Finding the biaxial strain in the (10-10) plane at which MgMn5Se3S3 (P3m1) reaches a chosen volume per atom

The aim here is to find the biaxial strain in the (10-10) plane at which the volume per atom of MgMn5Se3S3 (P3m1) reaches 24.6 Å³, within 0.1 Å³. This is done with calculations using PBE in VASP. Calculations can only be carried out at the following settings: -3, -1.5, 0, +1.5 and +3 %.

Starting at −1.5 %, the calculated value is 24.0 Å³. The current result is too low. From physics it is known that stretching a crystal usually gives it more volume. Following this, the next run used +1.5 % and gave 24.6 Å³. This is within the tolerance of the target, so the search ends here.